**Search over biaxial strain in the (001) plane for a target strain normal to the plane of GaInAg2Te4 (Ama2)**

The target was a strain normal to the plane of -2.8 %, within 0.3 %, for GaInAg2Te4 (Ama2), to be reached by choosing the biaxial strain in the (001) plane. The calculations were done with PET-OMAD-S in UPET 0.3.1. Only -2, -1, +1 and +2 % were available as settings for the runs.

At -1 %, the first result was 1.4 %.

The value so far was too high. Since a crystal that is stretched in a plane usually gets thinner across it, the next run used +1 %, which gave -1.4 %.

A linear estimate from the last two runs put the target at about +2.0 %, so the next run was at +2 %, the closest setting available. It gave -2.9 %.

Since this lay within the tolerance, the search was complete.